# Locating a crystal with a chosen effective hole mass among crystals that contain strontium

The question is which of 15 crystals that contain strontium has an effective hole mass of 0.37 mₑ, within 0.09 mₑ. We calculate the effective hole mass for one candidate at a time, with PBEsol in VASP.

We begin from values obtained in earlier calculations. The band gap of each candidate is shown below.

```
candidate	structure	band gap (eV)
BaSr3Mg2P3Cl3	Cm	0.48
SrAs2C	R-3m	0.63
Sr3PbO4	Pm-3m	1.49
BaSr3Cl8	Pm-3m	5.18
BaSrMo2O8	I-4	3.83
SrHfTa2O8	Cm	3.18
Sr2SnS4	Ama2	2.47
NaSrLiGeS4	I-4	2.36
Sr3ZrTi2O9	P4/mmm	1.77
Sr2Ge	Pnma	0.30
SrTi2PbO6	I4mm	1.94
Sr2ZrSnS6	P-3m1	0.54
Sr4Ca4Ge3Sn	Pm	0.36
SrMnWO6	P312	1.61
SrPb3S4	Pm-3m	0.31
```

To guide the choice, we rely on a trend seen in earlier results for crystals that contain strontium: where the band gap is larger, the effective hole mass is mostly larger as well. Run 1: Sr3ZrTi2O9, which gives 1.40 mₑ. That is too high, so a crystal with a smaller band gap is next: Sr2Ge, with a band gap of 0.30 eV. It gives 0.19 mₑ. Linear estimate from the last two points: a band gap of about 0.52 eV. The closest remaining candidate is Sr2ZrSnS6, at 0.54 eV, and it yields 0.60 mₑ. Too high. The next candidate should have a smaller band gap, so we take SrPb3S4, whose band gap is 0.31 eV. Result: 0.12 mₑ. We are below the target and go to a larger band gap: the calculation for BaSr3Mg2P3Cl3, with a band gap of 0.48 eV, yields 1.09 mₑ. The result is above the target. We therefore choose a candidate with a smaller band gap, namely Sr4Ca4Ge3Sn (0.36 eV), and obtain 0.38 mₑ. This crystal is therefore the one we were looking for, and the search ends after six runs.